Among 8 crystals of space group Pm-3n, which has a density of 6.568 g/cm³, within 0.400 g/cm³? To find out, we calculated the density of one candidate at a time with optB86b-vdW in VASP.

The mean atomic mass of every candidate is known in advance and is listed below.

| candidate | mean atomic mass (u) |
|---|---|
| V3Si | 45 |
| Ta | 181 |
| V | 51 |
| Ta3Au | 185 |
| LiTa3 | 137 |
| V3Ge | 56 |
| V3Sn | 68 |
| OsMo3 | 120 |

The choice is guided by earlier results for crystals of space group Pm-3n: those with a higher mean atomic mass mostly also have a higher density.

1. The first candidate is V3Sn, whose density comes out as 7.548 g/cm³.
2. Too high a value calls for a lower mean atomic mass. The next candidate is V3Ge, at 56 u, and it gives 7.082 g/cm³.
3. This is above the target, so we turned to V, whose mean atomic mass of 51 u is lower. Its result is 6.321 g/cm³.

The search is complete: this is the crystal being looked for.